# Finding the strain along [11-20] under uniaxial stress that gives HfSnS4 (P-3m1) a chosen transverse strain

The aim here is to find the strain along [11-20] under uniaxial stress at which the transverse strain of HfSnS4 (P-3m1) comes to −0.10 %, within 0.02 %. Each step is a PET-OMat-S+D3(BJ) calculation run in UPET. Calculations are available only at -1, -0.5, +0.5 and +1 %, so the answer has to be one of these settings.

The first run, at −1 %, gives 0.21 %. Because a crystal that is stretched in one direction usually shrinks across it and the current value is too high, the search moves to −0.5 %. The result there is 0.11 %. From a straight line through the two latest points, the target should lie at roughly +0.55 %. A run at +0.5 %, the nearest setting to this, yields −0.11 %. This lies within the tolerance, so −0.10 % counts as reached after three runs in total.